The mean nearest-neighbour distance of ZnTe (P6_422) is to be brought to 2.6462 Å, within 0.0020 Å, by varying the biaxial strain in the (11-20) plane. Each run is a PBEsol calculation in VASP. Only the settings -3.6, -2.4, -1.2 and 0 % are available for runs.

The first run, at -2.4 %, gives 2.6304 Å.
0 % is chosen next, because the value is too low and stretching a crystal usually moves its atoms apart. It gives 2.6638 Å.
The last two runs give a linear estimate of about -1.3 %. At -1.2 %, the nearest available setting, the result is 2.6464 Å.
The target 2.6462 Å is met within the tolerance, and the search ends.